# A worked example: biaxial strain in the (0001) plane and the mean nearest-neighbour distance of TaMoS4 (P-6m2)

The task is to find the biaxial strain in the (0001) plane at which TaMoS4 (P-6m2) has a mean nearest-neighbour distance of 2.4259 Å. A result within 0.0007 Å counts. We use PBE+D3(BJ) in the unnamed code. The answer must come from the settings we can actually run. Those are -1, -0.5, 0, +0.5 and +1 %, and only those.

Our starting point is 0 %. There the value is 2.4332 Å.
So far the value is too high. Since stretching a crystal usually moves its atoms apart, the search moves to −1 %. That run gives 2.4260 Å.
This is within the tolerance, and the search ends. In total we made two runs.